For Ca2PI (R-3m), the aim is a lattice parameter c of 21.537 Å, within 0.070 Å. The pressure is varied, and each setting is calculated with PBEsol in Quantum ESPRESSO 7.5. Runs can be carried out at 0, 2, 4 and 8 GPa, and at no other setting.

Starting at 4 GPa, the calculation returns 21.126 Å. The value so far is too low. It is known that pressure usually shortens the lattice parameters. The next run therefore uses 2 GPa, which gives 21.500 Å. The target of 21.537 Å is thus met within the tolerance. The search ends after two runs.